### Matching a target formation energy within a set of crystals of space group P4/mmm

Using r2SCAN in GPAW 26.7.0, we look for a crystal with a formation energy of -1.43 eV/atom, within 0.10 eV/atom, among 16 crystals of space group P4/mmm. The candidates are calculated one by one. The table below lists the mean nearest-neighbour distance for each candidate, taken from earlier calculations.

```json
[
  {"candidate": "Pt2SeS", "mean nearest-neighbour distance (Å)": 2.57},
  {"candidate": "TiAlRh2", "mean nearest-neighbour distance (Å)": 2.64},
  {"candidate": "PtGeTeSe", "mean nearest-neighbour distance (Å)": 2.76},
  {"candidate": "Sr3Zr2SnO9", "mean nearest-neighbour distance (Å)": 2.21},
  {"candidate": "TaNbCN", "mean nearest-neighbour distance (Å)": 2.21},
  {"candidate": "NbAlC2", "mean nearest-neighbour distance (Å)": 2.19},
  {"candidate": "In2Ag3Sn", "mean nearest-neighbour distance (Å)": 3.05},
  {"candidate": "CsHgIBr2", "mean nearest-neighbour distance (Å)": 3.10},
  {"candidate": "ScTlF4", "mean nearest-neighbour distance (Å)": 2.18},
  {"candidate": "SrTi2PbO6", "mean nearest-neighbour distance (Å)": 2.12},
  {"candidate": "ZnSnS2", "mean nearest-neighbour distance (Å)": 2.72},
  {"candidate": "Mg3ZnS4", "mean nearest-neighbour distance (Å)": 2.56},
  {"candidate": "Cs2CdPbBr6", "mean nearest-neighbour distance (Å)": 3.04},
  {"candidate": "ZrTiPb2O6", "mean nearest-neighbour distance (Å)": 2.16},
  {"candidate": "LaTiSO2", "mean nearest-neighbour distance (Å)": 2.24},
  {"candidate": "PbSb", "mean nearest-neighbour distance (Å)": 3.12}
]
```

Among crystals of space group P4/mmm, earlier results show the formation energy mostly rising with the mean nearest-neighbour distance: a larger mean nearest-neighbour distance usually means a higher formation energy. This guides the search.

1. Starting with In2Ag3Sn, we get a formation energy of 0.06 eV/atom.
2. Too high. Next is TiAlRh2, whose mean nearest-neighbour distance is smaller, at 2.64 Å. Its result is -1.00 eV/atom.
3. From a linear estimate based on the last two runs, the target should lie at a mean nearest-neighbour distance near 2.47 Å. The closest candidate left is Mg3ZnS4, with 2.56 Å. Its result is -1.44 eV/atom.

That meets the target of -1.43 eV/atom within the tolerance, so this is the crystal we wanted.